To find a crystal among 12 crystals of space group Cm with an effective electron mass of 0.376 mₑ, within 0.020 mₑ, the candidates were calculated one by one with r2SCAN+rVV10, using VASP 6.6.1. The crystal structures had been relaxed with r2SCAN before these calculations were made.

The band gap of each candidate was already known from earlier calculations and is listed below.

| candidate | band gap (eV) |
|---|---|
| Ga3AlN4 | 2.9 |
| CdCu2SiSeS3 | 1.2 |
| Lu2AlGaO6 | 3.8 |
| Pb4TeSO10 | 2.1 |
| AlGa3InSb4As | 0.5 |
| Sc3AlInN5 | 1.3 |
| ZrHfGe2O8 | 4.2 |
| ZnCdHgTe3 | 0.6 |
| AlGaIn2O6 | 2.4 |
| Cd3Te2S | 0.7 |
| BiSbTe2S | 0.7 |
| Bi2Sb2Te4SeS | 0.7 |

Among crystals of space group Cm, earlier results had shown that a larger band gap was mostly accompanied by a larger effective electron mass. I used this to choose the next candidate.

The calculation for Bi2Sb2Te4SeS, the first candidate, gave 0.158 mₑ. This was too low, so a crystal with a larger band gap was tried next: AlGaIn2O6, with a band gap of 2.4 eV. It gave 0.256 mₑ. The result was too low. A candidate with a larger band gap was therefore chosen, Ga3AlN4 at 2.9 eV, and it gave 0.218 mₑ. For Ga3AlN4 the result went the wrong way, which showed that the band gap alone did not determine the outcome. The search was nevertheless continued. To bring the value up, the search moved to a larger band gap: ZrHfGe2O8, with 4.2 eV, gave 0.518 mₑ. A linear estimate from the last two results put the target near a band gap of 3.6 eV. The closest remaining candidate was Lu2AlGaO6 (3.8 eV), which gave 0.371 mₑ. The search therefore ended with this crystal, which came within the tolerance of the target.